Sr2HfTiO6 (Amm2): the biaxial strain in the (001) plane is sought at which the density equals 6.31 g/cm³ within 0.02 g/cm³. Runs use SevenNet-0 in SevenNet. The available settings are limited to -2, -1, 0, +1 and +2 %.

Run 1 at 0 % yields 6.14 g/cm³.

Current result: too low. Because stretching a crystal usually lowers its density, the search moves to -2 %. Result: 6.30 g/cm³. This meets the target of 6.31 g/cm³ within tolerance, so no further runs are needed.